### A search of crystals of two elements for a given minimum direct gap

Goal: a minimum direct gap of 2.4 eV, within 0.2 eV, among 8 crystals of two elements. Candidates are run singly with PBEsol+D3 in SIESTA.

Known mean atomic mass for all candidates is listed below.

```
candidate    structure  mean atomic mass (u)
Cu2Se            Pn-3m                 68.69
Si3N4            I-43d                 20.04
CdCl2             R-3m                 61.10
GaS           P6_3/mmc                 50.89
BN         zinc blende                 12.41
SrF2          fluorite                 41.87
SnO2            P6_422                 50.24
GaAs          wurtzite                 72.32
```

In earlier results for crystals of two elements, the mean atomic mass and the minimum direct gap mostly move in opposite directions. A candidate with a higher mean atomic mass is therefore expected to have a smaller minimum direct gap.

Candidate one, SrF2, yields 7.0 eV. The result is above target. Next is GaAs, with a higher mean atomic mass of 72.32 u, giving 0.5 eV. Estimating linearly, the target corresponds to a mean atomic mass of about 63.42 u. CdCl2, at 61.10 u, is run next and gives 3.7 eV. The last two results, joined by a straight line, point to a mean atomic mass of about 65.66 u. Next is Cu2Se (68.69 u): 1.7 eV. The search rule, applied to the data collected, narrows the required mean atomic mass to between 61.10 u and 68.69 u. None of the candidates still untested lies inside these limits. Cu2Se came closest, with 1.7 eV. The search is therefore stopped without a crystal that meets the target of 2.4 eV.